The question was at which share of N replaced by P the lattice parameter c of Ge2N2O (Cmc2_1) reached 5.1583 Å, within 0.0050 Å. It was answered with PBEsol calculations in the unnamed code. Runs were available for 0, 4.17, 6.25 and 12.5 %, and only for these.

A first run was made at 6.25 %. It gave 5.1801 Å. A second run was made at 0 %, because the value was too high and one run did not show the direction. This run gave 5.1282 Å. Taking a straight line through the previous two runs, the target lay at about 3.6 %. 4.17 % was the nearest setting available and gave 5.1593 Å. This was within the tolerance, and the search ended after three runs.

All runs are collected in the table below, in the sequence in which they were performed.

```
share replaced (%)   c (Å)
6.25                5.1801
0                   5.1282
4.17                5.1593
```